This entry tracks a search for the pressure that brings the effective electron mass of MgH2 (rutile) to 0.535 mₑ, within 0.007 mₑ, using PBE calculations in ABINIT 10.8.3. Calculations are available only at the following settings: 0, 4, 8 and 16 GPa.

At 0 GPa, the starting point, the result is 0.477 mₑ.
The first run sat at one end of the available settings and its value came out too low. That leaves only the settings on one side, so the next run uses 4 GPa, which gives 0.503 mₑ.
A straight line through the last two runs reaches the target at about 8.9 GPa. The nearest available setting is 8 GPa, which gives 0.533 mₑ.
That is close enough to the target of 0.535 mₑ, and the search ends.